Our target is a minimum optical phonon frequency of 26.3 cm⁻¹ for Hf2N (rutile), with a tolerance of 0.4 cm⁻¹. The setting we vary is the biaxial strain in the (001) plane, and each run uses SevenNet-l3i5 in SevenNet 0.13.0. In this workflow the setting can take the values 0, +1.2, +2.4 and +3.6 % and nothing in between.

The search begins with a run at +2.4 %, which gives 30.6 cm⁻¹. Since the result is too high and a single point says nothing about the direction, we add a run at +1.2 %, which gives 33.4 cm⁻¹. A linear estimate based on the last two runs points to about +4.2 %. At +3.6 %, the closest setting available, we obtain 26.4 cm⁻¹. That is close enough to 26.3 cm⁻¹ to fall within the tolerance, and the search stops after three runs.

The runs from this workflow are gathered in the table below, in the order of execution.

| strain (%) | min. optical phonon at Γ (cm⁻¹) |
|---|---|
| 2.4 | 30.6 |
| 1.2 | 33.4 |
| 3.6 | 26.4 |